This search determines the biaxial strain in its plane that brings the minimum direct gap of Pb2SeS (single layer) to 1.197 eV, within 0.009 eV. Calculations use LDA and are performed in CP2K. Runs are available only at the following settings: -1.6, -0.8, 0, +0.8 and +1.6 %.

The first run is made at -0.8 % and gives 1.147 eV. This is below the target. One run does not show in which direction to move, so a second run is made at 0 %. It gives 1.194 eV. This is within the tolerance, and the search ends.